## FeNiPdPt (Pmmm): finding the biaxial strain in the (100) plane that gives the wanted strain normal to the plane

We want the strain normal to the plane of FeNiPdPt (Pmmm) to be -1.530 %, give or take 0.300 %. The setting we change is the biaxial strain in the (100) plane. Each run is a PBEsol calculation in VASP 6.6.1. Keep the available settings in mind. They are -2.4, -1.2, +1.2 and +2.4 %, and nothing in between.

Our first setting is +2.4 %. It gives -3.087 %. The last value was too low. Since a crystal that is stretched in a plane usually gets thinner across it, the right move is toward -1.2 %. The result there is 1.539 %. Draw a straight line through the last two results. It hits the target near +1.2 %. We run at +1.2 %, the closest setting we have, and get -1.530 %. Good, that is within the tolerance. No more runs are needed.